Search for a target elastic constant C11 among crystals of two elements

The question is which of 15 crystals of two elements has an elastic constant C11 of 114.8 GPa, within 10.0 GPa. The elastic constant C11 is calculated with PBE in the unnamed plane-wave code, one candidate at a time. Earlier calculations give the volume per atom for each candidate, as shown below.

| candidate | volume per atom (Å³) |
|---|---|
| ScCu (CsCl type) | 17.3 |
| GaP (zinc blende) | 20.9 |
| Ge2C (Fd-3m) | 15.1 |
| Ge3Sb4 (Fd-3m) | 29.4 |
| ZrBe5 (P6/mmm) | 10.4 |
| FeMo (CsCl type) | 13.6 |
| MnTe2 (Pa-3) | 24.9 |
| CoSi (P2_13) | 10.9 |
| SiO2 (P3_221) | 13.3 |
| Co2Si (antifluorite) | 12.2 |
| MgSe (rock salt) | 20.9 |
| Hf3Ge (Pm-3n) | 20.2 |
| ZrO2 (P4_2/mnm) | 13.1 |
| ZrRu (CsCl type) | 17.5 |
| ZnO (zinc blende) | 12.3 |

For crystals of two elements, earlier calculations indicate that the elastic constant C11 is mostly lower where the volume per atom is larger. The search made use of this.

A calculation for Ge3Sb4, the first candidate, yields 48.3 GPa.

Too low a value calls for a smaller volume per atom, so MnTe2, with 24.9 Å³, follows and gives 90.1 GPa.

Since the value falls short of the target, the next candidate is MgSe, whose volume per atom is smaller at 20.9 Å³. Its result is 114.2 GPa.

Its result meets the target of 114.8 GPa within the tolerance, which identifies it as the crystal sought.